**Search over share of In replaced by Ga for a chosen mean nearest-neighbour distance of InAs (rock salt)**

Calculations with r2SCAN in VASP were used to find at which share of In replaced by Ga the mean nearest-neighbour distance of InAs (rock salt) came to 2.84 Å, within 0.01 Å. The available settings were limited to 0, 25, 50, 75 and 100 %, and no runs were made at other values.

A first calculation at 25 % yielded 2.80 Å.
The result fell short of the target, but one run alone did not indicate the direction. A second run at 0 % gave 2.84 Å.
This lay within the tolerance, and no further settings were tried.